### Finding the right strain along [11-20] under uniaxial stress for a target volume per atom of BN (P6_3/mmc)

At what strain along [11-20] under uniaxial stress is the volume per atom of BN (P6_3/mmc) equal to 8.811 Å³, within 0.010 Å³? We settle this with LDA calculations in GPAW. In this set of calculations, runs are possible at -1.6, -0.8, 0, +0.8 and +1.6 % and nowhere in between.

A first run at +0.8 % comes out at 8.758 Å³.

We are too low at the moment. Recall that stretching a crystal usually gives it more volume. Following that, we try +1.6 % next, which gives 8.812 Å³.

That meets the target, so we stop after two runs.

Between the runs, interpolation suggests 8.811 Å³ is reached precisely at about +1.585 %.